To identify which of 10 crystals of space group R-3m has a maximum zone-centre phonon frequency without LO shift of 185.2 cm⁻¹ within 9.0 cm⁻¹, we compute the maximum zone-centre phonon frequency without LO shift of individual candidates sequentially with PET-OMat-S in UPET 0.3.1.

Known values of mean atomic mass for the candidates are given below.

```
candidate	mean atomic mass (u)
Zn3In2	85.2
Cd4SnSe5	96.3
FeCuSi4	38.6
CuAuBr2	105.1
GdIr3	183.5
FeNiSi4	37.8
Al4Ni2AgRu	54.3
KYO2	40.0
Ru4Mo3	98.9
KAsS2	44.5
```

Within crystals of space group R-3m, a higher mean atomic mass has mostly been found together with a lower maximum zone-centre phonon frequency without LO shift in previous results, and this observation informs which candidate is examined next.

1. Calculation of the maximum zone-centre phonon frequency without LO shift of CuAuBr2, the first candidate, gives 136.1 cm⁻¹.
2. With the result too low, Zn3In2 is selected for its lower mean atomic mass (85.2 u). Its calculated value is 188.2 cm⁻¹.

This identifies the crystal sought, and no further candidates need to be examined.